The question addressed is which of 11 crystals that contain gallium has an effective hole mass of 2.59 mₑ, within 0.03 mₑ. The effective hole mass is calculated one candidate at a time with PBE in CP2K 2026.2. All calculations were performed on structures previously relaxed with PBEsol.

The following table lists the minimum direct gap of the candidates, taken from earlier calculations.

\begin{tabular}{lrr}
\hline
candidate & structure & minimum direct gap (eV) \\
\hline
Al3Ga3In2N8 & Pm & 1.151 \\
Al3Ga2InP6 & Pm & 1.560 \\
Ga5As2P3 & Imm2 & 1.146 \\
YAlGa2N4 & P3m1 & 2.097 \\
Al2Ga3InAs4P2 & P1 & 1.031 \\
AlGa4Sb5 & I-4 & 0.381 \\
Ga5AsP4 & R3m & 1.329 \\
GaBPN & P3m1 & 0.530 \\
Mg4Ga2O7 & P6\_3/mmc & 2.712 \\
Al2Ga3InP6 & P-4m2 & 1.495 \\
Ga5InN6 & Cm & 1.279 \\
\hline
\end{tabular}

The selection is guided by a trend seen in earlier results for crystals that contain gallium: where the minimum direct gap is larger, the effective hole mass is mostly larger as well.

A first calculation was made for Al2Ga3InP6, giving 0.26 mₑ.

To bring the result up, a candidate with a larger minimum direct gap is needed. The next calculation is for Mg4Ga2O7, with a minimum direct gap of 2.712 eV, and gives 2.58 mₑ.

This is the crystal that was looked for, and no further candidates are examined. In total, two runs were required.